## Searching crystals that contain ruthenium for a target volume per atom

The target is a volume per atom of 10.452 Å³, within 0.200 Å³. There are 10 crystals that contain ruthenium to choose from. Candidates are calculated one by one, using PBE in VASP 6.6.1.

Each candidate comes with a known mean atomic mass. The values are listed here.

| candidate | mean atomic mass (u) |
|---|---|
| TiTa5Ru6 (P2/m) | 130 |
| Al5CoNiPt2Ru (Amm2) | 74 |
| Nb3Ru2N5 (R-3m) | 55 |
| BaRuSO2 (P4/mmm) | 60 |
| TiPtRuSi2 (I-4m2) | 80 |
| Ni7RhRu8As8 (Fm-3m) | 80 |
| TaRu2Sn (Heusler) | 125 |
| RhRu2 (CdI2 type) | 102 |
| Al3Fe2Ru2C2 (P4/mmm) | 47 |
| CoIrRuSi6 (Imm2) | 58 |

Earlier results for crystals that contain ruthenium show a trend. Those with a higher mean atomic mass mostly have a larger volume per atom. This guides the choice.

The first calculation is for TaRu2Sn. It gives a volume per atom of 16.302 Å³. Too high. The next candidate needs a lower mean atomic mass. That is Nb3Ru2N5, at 55 u. Its result is 10.433 Å³. That is close enough to 10.452 Å³. So this crystal is the answer. It took two runs.